In this example, the question is at which isotropic strain the energy above the undeformed crystal of Sb2Te3 (tetradymite) reaches 14 meV/atom, within 1 meV/atom. To answer it, we run calculations with r2SCAN+rVV10 in the unnamed code. For this question, the allowed settings are -4.25, -1.98, -1.77 and -1.37 %. A run at any other setting is not possible.

At -4.25 %, the first run comes out at 70 meV/atom. So far the value is too high. Since the energy rises as the crystal is deformed further, the next setting should lie on the side this points to, so we try -1.77 %. It gives 11 meV/atom.

Now the target is bracketed by the runs at -4.25 % and -1.77 %. We choose -1.98 %, which lies in between, and get 14 meV/atom. That is within the tolerance of the target, so the search is finished.